At which biaxial strain in the (0001) plane does the mean nearest-neighbour distance of CoNiSi4 (R-3m) reach 2.3068 Å, within 0.0008 Å? Calculations with PBEsol in VASP 6.6.1 can answer this. Runs were possible at a fixed set of settings only. These were 0, +1, +2 and +3 %.

The search begins at 0 %, with a result of 2.2905 Å. It is known that stretching a crystal usually moves its atoms apart. With the value too low, the search turns to +1 %. The result there is 2.2969 Å.

Draw a straight line through the last two points. It reaches the target near +2.5 %. At +3 %, the nearest option, the result is 2.3064 Å. That is within the tolerance, and the search ends.